This section follows a search through 13 sheets that contain sulfur for an interlayer binding energy of 0.1570 J/m², with a tolerance of 0.0100 J/m², where each candidate was calculated in turn with r2SCAN+D3(BJ) in VASP 6.6.1. Known from earlier work, the layer spacing of each candidate appears in the table below.

| candidate | form | layer spacing (Å) |
|---|---|---|
| SnTeS | parallel, Te over Te | 6.3477 |
| Bi2Te2S | turned 180°, Te over Te | 11.0772 |
| GaS | parallel, S over Ga | 7.7813 |
| Bi2S3 | parallel, S over Bi | 9.5020 |
| MoTeS | parallel, Te over a hollow | 6.5771 |
| WTeS | parallel, S over W | 6.6275 |
| HfSeS | turned 180°, Se over S | 6.6218 |
| SnS2 | turned 180°, S over S | 6.6848 |
| BiSbTe2S | parallel, Te over S | 11.0069 |
| TaS2 | parallel, S over a deeper S | 5.9319 |
| GaInSeS | parallel, Se over In | 8.1279 |
| SnSeS | parallel, Se over S | 6.8316 |
| In2SeS | turned 180°, S over Se | 9.0500 |

The choice of candidates was guided by a trend seen earlier for sheets that contain sulfur: where the layer spacing is larger, the interlayer binding energy is mostly lower.

The first calculation, for HfSeS, gives an interlayer binding energy of 0.2117 J/m². The value is too high, which points to a crystal with a larger layer spacing, and GaS, whose layer spacing is 7.7813 Å, yields 0.2609 J/m². The result for GaS moved away from the target, against the rule of thumb, so the layer spacing is evidently not all that counts. The search goes on. Since the result lies above the target, the next candidate has a larger layer spacing. It is In2SeS, at 9.0500 Å, and it gives 0.1518 J/m². This crystal meets the target within the tolerance and ends the search.